For AlGaSbAs (P3m1), the question was at which strain along [0001] under uniaxial stress its mean nearest-neighbour distance would equal 2.5134 Å, to within 0.0010 Å. Runs with PET-OMAD-S in UPET 0.3.1 were made to answer it. Runs were possible at -1.6, -0.8, 0, +0.8 and +1.6 % and at no intermediate or further settings.

The first run, at 0 %, gave 2.5078 Å. At this stage the result was too low. It is known that stretching a crystal usually moves its atoms apart, so the search moved to +0.8 %. There the value was 2.5132 Å. The result lay within the tolerance of the target, so the search for 2.5134 Å was complete after two runs.